### Finding the strain along [1-100] under uniaxial stress that gives SiO2 (P6_222) the wanted volume per atom

I looked for the strain along [1-100] under uniaxial stress that brings the volume per atom of SiO2 (P6_222) to 13.99 Å³, within 0.01 Å³, using PBEsol in GPAW 26.7.0. We can only run at -0.75, 0, +0.75 and +1.5 %, which means the closest match among those is the best we can report.

First run: +0.75 %, giving 14.06 Å³.
The current value is too high, and stretching a crystal usually gives it more volume. That makes -0.75 % the sensible next step. It gave 13.99 Å³.
Good enough, as it's inside the tolerance, and the search ends there.